Out of 16 sheets that contain sulfur, we want the one with a minimum direct gap of 1.476 eV, within 0.040 eV. Calculations use r2SCAN+D3(BJ) in VASP 6.6.1 and treat one candidate at a time.

From earlier calculations we have the following values of mean nearest-neighbour distance for the candidates.

```
candidate            form  mean nearest-neighbour distance (Å)
Al8Te2Se3S3  single layer                               2.4234
Ga2In2SeS3       2 layers                               2.3868
HfSn2Se5S        2 layers                               2.6503
Ga2In2Se3S       2 layers                               2.5086
PtSn2S6      single layer                               2.4631
W2MoSe2S4        2 layers                               2.4274
W2Se3S           3 layers                               2.4676
ZrS2             4 layers                               2.5634
W2SeS3       single layer                               2.4242
GeSnSe2S2        2 layers                               2.5130
W3Se2S4          2 layers                               2.4321
HfPtSe2S2    single layer                               2.4701
W3MoS8           2 layers                               2.4035
Cu2WS4       single layer                               2.2532
Mo2TeS3      single layer                               2.4484
ZrHf2Se5S        2 layers                               2.6208
```

Earlier results for sheets that contain sulfur show that those with a larger mean nearest-neighbour distance mostly have a smaller minimum direct gap. We use this to decide which candidate to try next.

We start with ZrHf2Se5S and obtain 1.023 eV. The result is below target, so GeSnSe2S2, with a smaller mean nearest-neighbour distance of 2.5130 Å, is next. It gives 0.606 eV. For GeSnSe2S2 the rule of thumb fails, since its result lies further from the target. Other factors besides the mean nearest-neighbour distance matter, and the search continues. As the value falls short of the target, the next candidate is chosen with a smaller mean nearest-neighbour distance. This is Ga2In2SeS3 (2.3868 Å), which yields 1.974 eV. A straight line through the last two results puts the target at a mean nearest-neighbour distance of about 2.4327 Å. Of the crystals left, W3Se2S4 comes nearest (2.4321 Å), and it gives 1.482 eV. This crystal matches the target of 1.476 eV, and the search ends after four runs.